To establish the pressure at which the density of LiTa2AgS6 (Cmmm) equaled 5.752 g/cm³ to within 0.020 g/cm³, a series of PET-OMAD-S calculations was run in UPET. Only the settings 0, 1.5, 3, 4.5 and 6 GPa were available for the calculations.

A first calculation was performed at 0 GPa and yielded 5.645 g/cm³. The result was too low, so the next setting was taken on the side indicated by the relation that pressure raises the density. 3 GPa was then calculated, giving 5.843 g/cm³. A linear estimate based on the last two runs gave about 1.6 GPa, and the next calculation was made at the nearest setting, 1.5 GPa. It gave 5.746 g/cm³. With this value within the tolerance, the search ended.